# Biaxial strain in the (0001) plane as a control on the strain normal to the plane of VN (NiAs type)

Using PBE in CP2K 2026.2, we searched for the biaxial strain in the (0001) plane giving a strain normal to the plane of 0.242 % for VN (NiAs type), to within 0.040 %. The available runs covered -1, -0.5, +0.5 and +1 % and no other settings.

We started at +0.5 %, which gave -0.219 %.

-0.5 % came next and gave 0.221 %. It was chosen because the value had been too low and a crystal that is stretched in a plane usually gets thinner across it.

It was within the tolerance, so the search stopped there.